Which of 8 crystals of four elements has an effective hole mass of 0.957 mₑ, within 0.060 mₑ? The effective hole mass is calculated with PBE in PySCF 2.15.1, one candidate at a time. All structures were first relaxed with PBEsol. Only then were the listed properties calculated, with a different method. Earlier calculations give the minimum direct gap for every candidate, as listed below.

| candidate | structure | minimum direct gap (eV) |
|---|---|---|
| Ca2TiSnO6 | Pmm2 | 3.285 |
| RbPbI2Br | P4/mmm | 0.994 |
| Cs2SnPbCl6 | P4/mmm | 1.109 |
| ScAlInN3 | P3m1 | 2.283 |
| Ge6Te2Se3S | Cm | 0.334 |
| LuAl2BiO6 | Fm-3m | 2.324 |
| SiGeSn2O8 | Cmmm | 1.283 |
| YAlInN3 | P3m1 | 1.990 |

Within crystals of four elements, the effective hole mass has mostly been larger where the minimum direct gap is larger, according to earlier results. This rule, limited to crystals of four elements, steers the choice of candidates.

1. The first candidate is ScAlInN3, with an effective hole mass of 0.682 mₑ.
2. Because this is too low, we try LuAl2BiO6, which has a larger minimum direct gap (2.324 eV), and obtain 0.918 mₑ.

This crystal meets the target of 0.957 mₑ, and the search stops after two runs.